# Share of In replaced by Al as a means to set the shear modulus of ScIn3O6 (R3)

At which share of In replaced by Al does the shear modulus of ScIn3O6 (R3) come to 68 GPa, within 3 GPa? This is answered with PBEsol in the unnamed code. The calculations cover only the settings 0, 33.3, 66.7 and 100 %.

Starting at 66.7 %, the value is 101 GPa. The value is too high. The direction is not yet known. A second run at 33.3 % gives 77 GPa.

The result moved the right way, not far enough. The search goes on to 0 %, which gives 67 GPa. With this, the target is reached. Three runs were needed in total. Between the runs, an interpolation gives 3.3 % as the setting for exactly 68 GPa.